My question here is which of 12 crystals of space group P4/mmm reaches a density of 7.7 g/cm³, with a tolerance of 0.3 g/cm³. I answered it by calculating candidates one after another with r2SCAN in the unnamed plane-wave code. The table below gives the mean atomic mass of every candidate, which was known before the search began.

```
candidate    mean atomic mass (u)
Hf2SiC                         99
W2SiC                         102
ZrVSi2                         50
Ta2WMo3                       139
In4NiPd                       104
TiTaC2                         63
Sc2AlN3                        26
Sr2CaRu3O9                     44
ZrHfPd6                       114
Al6Cu3PtRu2                    62
ZrHfCN                         74
AlCu2Mo                        63
```

In earlier results for crystals of space group P4/mmm, the mean atomic mass and the density have mostly risen together, a higher mean atomic mass going with a higher density. I follow this trend in picking the next candidate. I began with ZrVSi2, for which the density comes out as 4.8 g/cm³. The result is below the target. Moving to a higher mean atomic mass, I took ZrHfCN, at 74 u, which gives 10.0 g/cm³. This is too high, so I turned to a crystal with a lower mean atomic mass: Al6Cu3PtRu2, whose mean atomic mass is 62 u. It gives 7.8 g/cm³. This is the crystal I was looking for, so the search ends here, after three runs.